Which of the crystals that contain sodium has the wanted Young's modulus

We search 13 crystals that contain sodium for a Young's modulus of 58 GPa, within 6 GPa. Candidates are calculated one by one with MACE-MPA-0 in MACE. The formation energy of every candidate is known from earlier calculations. The table lists them.

```
candidate          structure  formation energy (eV/atom)
NaAg3Ge2S6                P1                       -0.38
Na2LaNdO4              I-4m2                       -2.81
NaCrS2                  R-3m                       -0.94
Na4PbO3                   Cc                       -1.38
NaNbO3      cubic perovskite                       -2.56
Na2CdSiO4             C222_1                       -2.16
Na6S5O                    P3                       -0.92
NaScMn4As4              C2/m                       -0.39
Na2CdSnO4              P-6m2                       -1.48
NaLiAl2Se4            C222_1                       -1.04
Na4Mg2SeS3              Fmm2                       -1.12
NaLiS2                  P3m1                       -0.86
BaNaTiBiO6             F-43m                       -2.18
```

Earlier results for crystals that contain sodium link the two properties: a higher formation energy usually means a lower Young's modulus. We use this to choose. The first calculation, for NaLiS2, gives a Young's modulus of 28 GPa. The result falls short of the target, so a lower formation energy is needed. Na4Mg2SeS3 has -1.12 eV/atom and gives 35 GPa. A linear estimate from the last two points gives a formation energy of about -1.97 eV/atom. Of those left, Na2CdSiO4 comes nearest, with -2.16 eV/atom. It gives 61 GPa. Na2CdSiO4 gives 61 GPa and so meets the target. That took three runs.